## Searching crystals that contain europium for a target elastic constant C44

This search goes through 11 crystals that contain europium looking for an elastic constant C44 of 33 GPa within 1 GPa. The elastic constant C44 of each candidate comes from a separate PET-OMat-S calculation in UPET. Earlier calculations give the mean nearest-neighbour distance of all candidates, collected in the following table.

```
candidate          mean nearest-neighbour distance (Å)
EuPd2Ge2 (P4/nmm)                               2.6814
BaEuSi4 (P-3m1)                                 2.6730
EuCo3Ag2 (P6/mmm)                               2.6733
KEuNi2As2 (P-3m1)                               2.6592
EuMnSb2 (I4/mmm)                                2.9958
Eu3BiP (P-6m2)                                  2.9840
SrEu3O4 (Pm-3m)                                 2.5571
Eu2AlHg (Heusler)                               3.3368
EuPbTe2 (R-3m)                                  3.2934
LaEuP2O8 (I-4m2)                                1.7089
KEuAu2As2 (P-3m1)                               2.8500
```

Earlier results for crystals that contain europium show that those with a larger mean nearest-neighbour distance mostly have a lower elastic constant C44. This guides which candidate to try next.

The first candidate is EuCo3Ag2, and its elastic constant C44 comes out at 41 GPa. That is too high, so we move to a crystal with a larger mean nearest-neighbour distance: KEuAu2As2, at 2.8500 Å. It gives 13 GPa. Drawing a straight line through the two latest results, we expect the target near a mean nearest-neighbour distance of 2.7238 Å. The closest remaining candidate is EuPd2Ge2 (2.6814 Å), which gives 33 GPa. This crystal meets the target within the tolerance. The search took three runs in total.